This search looks for the biaxial strain in the (001) plane that brings the in-plane stress of Hf3CrC2N2 (P4mm) to 4.98 GPa. A deviation of up to 0.50 GPa is accepted. All runs use PET-OMat-S in UPET. Runs were possible only at the settings -1, -0.5, +0.5 and +1 %.

Run one is at −1 %, with a result of −5.68 GPa.

The result so far is too low. It is known that more stretching needs more tensile stress. The next run therefore uses +0.5 %. It gives 2.56 GPa.

By a linear estimate, the target lies at roughly +0.94 %. The run is made at +1 %, the nearest available setting. It returns 4.94 GPa.

The result falls within the tolerance. In total, the search took three runs.